So for Ga2O3 (C2/m), we're looking for the strain along [010] under uniaxial stress where the volume per atom comes out at 10.83 Å³, within 0.01 Å³. The runs are PBEsol, done in CP2K. The choices are 0, +1, +2 and +3 %. Those are the only settings we can run.

Start with 0 %. It comes out at 10.74 Å³. Right now we are too low. Here is the physics: stretching a crystal usually gives it more volume. That points to +2 %. The result is 10.83 Å³. That is inside the tolerance. We end the search after two runs.